**NaNbO3 (P4mm): shear strain between [001] and [110] for a specified mean nearest-neighbour distance**

Goal: a mean nearest-neighbour distance of 2.0295 Å for NaNbO3 (P4mm), within 0.0020 Å, set by shear strain between [001] and [110]. All runs are r2SCAN calculations in VASP. Runs are possible only at 0, +1.8, +3.6 and +5.4 %.

Starting at +1.8 % gives 2.0000 Å. The value is below target. To find the direction, the next run is at +3.6 %: 1.9998 Å. Moving to the other side, a run at 0 % yields 2.0305 Å. The target is met within the tolerance, which ends the search.